This search aimed to find, among 9 crystals of space group P6_3/mmc, one whose density came within 0.30 g/cm³ of 7.90 g/cm³. Each candidate was calculated in turn with BLYP using VASP.

The table below gives the mean atomic mass of every candidate, which was known beforehand.

```
candidate  mean atomic mass (u)
Ir                          192
Rb                           85
Na3Bi                        69
Sn                          119
Li                            7
Mn                           55
Cr                           52
Y                            89
Mg                           24
```

For crystals of space group P6_3/mmc, a higher mean atomic mass had mostly coincided with a higher density in earlier results, so candidates were selected with this in mind.

Starting with Na3Bi, the density was found to be 3.56 g/cm³. To bring the value up, the search moved to a higher mean atomic mass: Y, with 89 u, gave 4.42 g/cm³. A straight line through the last two results placed the target at a mean atomic mass of about 170 u. Of the remaining candidates, Ir came nearest, with 192 u, and gave 20.70 g/cm³. Based on a linear estimate from the last two results, the target corresponded to a mean atomic mass of about 111 u. Next came Sn, the nearest remaining candidate (119 u), which gave 6.41 g/cm³. No candidate was found to meet the requirement. From the computed values and the search rule, the mean atomic mass of the wanted crystal was expected to lie between 119 u and 192 u. None of the candidates not yet calculated fell there. The best result remained 6.41 g/cm³, obtained for Sn, after four runs in total.